Here the task is to find, among 14 crystals that contain zinc, a crystal whose formation energy is -2.2062 eV/atom, with a tolerance of 0.0700 eV/atom. Each candidate is calculated separately with PBEsol, running the unnamed code. I start from the mean nearest-neighbour distance of the candidates, which is known from earlier calculations:

```
candidate            mean nearest-neighbour distance (Å)
Zn5PbTe5Se (P3m1)                                 2.6214
Mg2ZnCuO4 (Pmmm)                                  2.0874
Zn6Te3Se2S (P31m)                                 2.4385
Zn3P2 (Pn-3m)                                     2.4321
ZnNi2O4 (I4_1/a)                                  1.9081
Zn2Sn5O7 (C2/m)                                   2.0963
Mg3ZnGe2O8 (R-3m)                                 1.8696
Li6ZnAg (R-3m)                                    2.7477
Zn2In2Se3S (P4/mmm)                               2.7414
ZnCdNi4O8 (F-43m)                                 1.9517
ZnPbSeS (P4/mmm)                                  2.7502
ZnGa3N4 (P-43m)                                   1.9463
Zn3BeSeS3 (R3m)                                   2.2158
ZnCoGe2S4 (P4/mmm)                                2.2833
```

Among crystals that contain zinc, a larger mean nearest-neighbour distance has mostly gone with a higher formation energy in earlier results, so I let that steer the search.

I start with Mg2ZnCuO4, whose formation energy comes out at -1.8307 eV/atom. The result is too high. The next candidate should have a smaller mean nearest-neighbour distance, so I take ZnNi2O4, with 1.9081 Å, and obtain -1.0302 eV/atom. The result for ZnNi2O4 moved away from the target, against the rule of thumb, so the mean nearest-neighbour distance is not all that matters. I carry on with the search. Since the value lies above the target, I choose a crystal with a smaller mean nearest-neighbour distance. This is Mg3ZnGe2O8 (1.8696 Å), which gives -2.1938 eV/atom. That meets the target -2.2062 eV/atom within the tolerance, so the search ends with this crystal.